# Locating a target elastic constant C11 within a set of crystals that contain phosphorus

Calculations with VASP 6.6.1 at the PBE level were carried out candidate by candidate to find which of 9 crystals that contain phosphorus has an elastic constant C11 of 87.56 GPa within 5.00 GPa.

Table entries below give the volume per atom of each candidate as known from earlier calculations.

```
candidate  structure  volume per atom (Å³)
AlIn2P3        I-4m2                 24.39
GaP             R-3m                 21.00
CsAu3PCl        P3m1                 32.76
SrGa2P2     P6_3/mmc                 22.90
ZrIrP2        P4/nmm                 16.12
YAlP2           P3m1                 25.85
Li2PbPN       P4/mmm                 15.59
Al4AsP3        P-43m                 21.49
Y4PN3          Pm-3m                 16.92
```

For crystals that contain phosphorus, earlier results indicate that the elastic constant C11 is mostly lower where the volume per atom is larger. We use this to guide the choice.

The first candidate is ZrIrP2, with a calculated elastic constant C11 of 204.32 GPa.

Being too high, this led us to a candidate with a larger volume per atom, namely AlIn2P3 (24.39 Å³), for which the calculation gives 122.79 GPa.

As the result is too high, YAlP2 was taken next because of its larger volume per atom, 25.85 Å³, and it gives 84.43 GPa.

This crystal is therefore the one that was looked for, and the search ends after three runs.